We want the biaxial strain in the plane normal to [001] at which the pressure of Ge (diamond) comes to 0.4 GPa, give or take 0.1 GPa, and we are finding it with r2SCAN in the unnamed plane-wave code. Runs are only possible at -3, -2, -1.5, -1 and -0.5 %.

At -1 %, the starting point, the result is 1.0 GPa. So far the result is too high. Since stretching a crystal lowers the pressure in it, we moved to -0.5 % next, and that gave 0.5 GPa. With that inside the tolerance, we can stop. The search used two runs altogether.